Goal: find which of 11 crystals that contain selenium has a formation energy of -0.5608 eV/atom, within 0.0100 eV/atom. The formation energy is calculated for one candidate at a time with r2SCAN+rVV10+SOC in the unnamed plane-wave code.

For guidance, the known mean atomic mass of all candidates:

| candidate | structure | mean atomic mass (u) |
|---|---|---|
| Cd3Te2Se | I-4m2 | 112 |
| Cd2TeSe | P-4m2 | 108 |
| Cd2TeSe | R3m | 108 |
| PbSe | rock salt | 143 |
| ZnPbTeSe | R3m | 120 |
| Ga3InSe4 | P3m1 | 80 |
| Hg3PbSe4 | P-43m | 141 |
| Zn3Te2Se | I-4m2 | 88 |
| MoSe2 | R3m | 85 |
| InSbTe2Se | R3m | 114 |
| InBiTe2Se | R3m | 132 |

For crystals that contain selenium, earlier calculations found a higher formation energy mostly where the mean atomic mass is higher. The next candidate is picked on that basis.

The first candidate is MoSe2. Its formation energy comes out as -0.7523 eV/atom.

To raise the result, the next crystal has a higher mean atomic mass: Cd2TeSe (P-4m2), at 108 u. Its calculation gives -0.5978 eV/atom.

A linear estimate from the last two results points to a mean atomic mass near 114 u. The closest remaining candidate is InSbTe2Se, at 114 u, which gives -0.3249 eV/atom.

The value lies above the target. A lower mean atomic mass is called for, and Cd3Te2Se, at 112 u, gives -0.5653 eV/atom.

That matches the target of -0.5608 eV/atom within the tolerance. Search done after four runs.